There are 11 crystals that contain manganese to choose from. We look for one with a net spin moment per atom of 0.395 μB, within 0.070 μB, calculating one candidate at a time with r2SCAN in VASP. A separate relaxation with PBE supplied the crystal structures.

For each candidate, the density of states near the Fermi level is already known from previous calculations. The table below shows these values.

```
candidate,DOS within 0.2 eV of the Fermi level (states/eV per atom)
MnGa (P4/mmm),0.492
La2TiMnO6 (P4/mmm),0.296
MnFe3B4 (Pm),0.528
MnPtO4 (Cmmm),0.198
Mn6Cd2CN (P4/mmm),0.363
MnFe4Co2Ni3 (P4mm),0.683
MnCo3 (Pmmm),0.719
MnAl3O6 (R3),0.433
MnCuTe2 (P-3m1),0.328
MnNiAs (half-Heusler),0.299
Mn6AlBSb (P-6),0.548
```

Earlier results for crystals that contain manganese show that those with a higher density of states near the Fermi level mostly have a larger net spin moment per atom. This trend guides the choice of the next candidate. A first calculation for MnCo3 gives a net spin moment per atom of 2.155 μB. The result exceeds the target. We therefore turn to La2TiMnO6, whose density of states near the Fermi level of 0.296 states/eV per atom is lower. Its value is 0.381 μB. The tolerance is satisfied. The search ends with this crystal.